At which pressure does the volume per atom of AlAuTeSe (P4mm) reach 21.944 Å³, within 0.100 Å³? We answer this with calculations using MACE-MPA-0 in MACE 0.3.16. For this question, the set of allowed settings is fixed: 0, 2, 4 and 8 GPa.

At 0 GPa, the first run gives 23.416 Å³. At this point the result is too high. It is known that pressure lowers the volume per atom. Applying this, the next setting is 4 GPa, and the run gives 21.913 Å³.

This is within the tolerance, so the search ends. If we interpolate between the runs, the setting for exactly 21.944 Å³ is about 3.92 GPa.